Goal: find the share of Cd replaced by Hg at which ZnCd5Te3Se3 (Cm) has a longitudinal speed of sound of 3.82 km/s within 0.04 km/s, using Stillinger-Weber calculations in LAMMPS. Sampling is restricted to 0, 20, 60, 80 and 100 %, with nothing in between.

Starting at 20 % yields 3.64 km/s. That is too low, and one run does not show which way to go, so a second run follows at 60 %. It gives 3.33 km/s.

Since the last step moved away from the target, the next run is at 0 % on the other side, giving 3.82 km/s. The target of 3.82 km/s is met within the tolerance, and the search is complete after three runs.

All runs described above are listed below in the order in which they were made.

| share replaced (%) | longitudinal speed of sound (km/s) |
|---|---|
| 20 | 3.64 |
| 60 | 3.33 |
| 0 | 3.82 |